Locating a given mean nearest-neighbour distance among crystals that contain caesium

Out of 9 crystals that contain caesium, the search looks for one with a mean nearest-neighbour distance of 3.1364 Å ± 0.0500 Å. Each candidate is calculated in turn with SevenNet-0 in SevenNet.

The following table gives the known mean atomic mass for all candidates.

| candidate | mean atomic mass (u) |
|---|---|
| CsMgCl3 (R-3m) | 53 |
| CsLaCl4 (R-3m) | 69 |
| Cs2LiInCl6 (R-3m) | 60 |
| CsLuC2O6 (C2/c) | 43 |
| CsPbBr3 (Pnma) | 116 |
| CsRbCl2O6 (R3m) | 39 |
| Cs4Ga3BSe12 (P1) | 85 |
| Cs2CuAsCl6 (Fm-3m) | 62 |
| Cs2ScTa2O8 (P4/mmm) | 62 |

In earlier results for crystals that contain caesium, the mean nearest-neighbour distance was mostly larger when the mean atomic mass was higher. This tendency is used to select among the candidates. The search starts with Cs2LiInCl6, which gives 2.7965 Å. Too low, so the search moves to a higher mean atomic mass. CsLaCl4, with 69 u, gives 2.9751 Å. A linear estimate from the last two results places the target near a mean atomic mass of 77 u. The closest remaining candidate is Cs4Ga3BSe12, at 85 u, which yields 2.5948 Å. Against the guiding tendency, the value for Cs4Ga3BSe12 is further from the target. The search continues, taking this into account, since the mean atomic mass is not decisive on its own. Since the result is below target, CsPbBr3 is chosen for its higher mean atomic mass of 116 u. It gives 3.1525 Å. With this result the target of 3.1364 Å is met within the tolerance, and this crystal is therefore the answer.